## Tuning the lattice parameter c of InBPN (P3m1) by share of In replaced by Ga

Question: at which share of In replaced by Ga does the lattice parameter c of InBPN (P3m1) reach 5.5063 Å, within 0.0200 Å? Calculations with PBE in the unnamed code answer it. The calculations can be done at 0, 33.3, 66.7 and 100 % and at no other setting.

A first calculation at 100 % yields 5.3937 Å. The first run used a setting at one end of the range. Its result was too low. Only settings on one side remain. The next run uses 33.3 % and gives 5.6075 Å. A straight line through the last two runs reaches the target at about 65 %. The nearest available setting is 66.7 %. It gives 5.4942 Å. This meets the target: 66.7 %, with 5.4942 Å. It took three runs.